Strain along [110] under uniaxial stress as a route to a target volume per atom in Mg3ZnO4 (Pm-3m)

Calculations with PBE+D3 in CP2K 2026.2 serve to find the strain along [110] under uniaxial stress that brings the volume per atom of Mg3ZnO4 (Pm-3m) to 9.703 Å³, to within 0.004 Å³. Calculations are available only at -0.5, 0, +0.5 and +1 %, so the answer must be chosen from these settings.

At 0 %, the starting point, the result is 9.730 Å³. Because stretching a crystal usually gives it more volume, a value that is too high calls for a move to -0.5 %. That setting gives 9.701 Å³. The result is within the tolerance, which ends the search after two runs. Interpolating between the calculated settings, 9.703 Å³ itself corresponds to roughly -0.466 %.